Target: a mean nearest-neighbour distance of 2.541 Å, within 0.030 Å. Candidates: 13 crystals that contain rhodium. Method: PET-OMat-S in UPET, one candidate per run. For each candidate, the mean atomic mass is known in advance. The table lists it.

| candidate | mean atomic mass (u) |
|---|---|
| PtRh2Ru3 (P3m1) | 117 |
| Li4RhH4 (I4/m) | 15 |
| TaCo2Rh (P4/mmm) | 100 |
| V6CoRh (Pm-3) | 58 |
| Mn4Fe7RhSi4 (P-43m) | 52 |
| Al3CoRh4 (P3m1) | 69 |
| RhTe2 (Pa-3) | 119 |
| Li2CoRhO4 (C2/m) | 30 |
| MnRhBiAs (P3m1) | 110 |
| Al4CoNi2Rh (Imma) | 48 |
| Cu6PtRh (P-6m2) | 85 |
| AlRh (NiAs type) | 65 |
| YRhAs (I4_1md) | 89 |

Earlier results for crystals that contain rhodium show that those with a higher mean atomic mass mostly have a larger mean nearest-neighbour distance. This guides the choice of candidates.

1. For Cu6PtRh, the first candidate, the mean nearest-neighbour distance is 2.595 Å.
2. Since the value is above the target, the search moves to a lower mean atomic mass. Al3CoRh4, at 69 u, yields 2.538 Å.

The crystal meets the criterion, so no further candidate is needed. Total: two runs.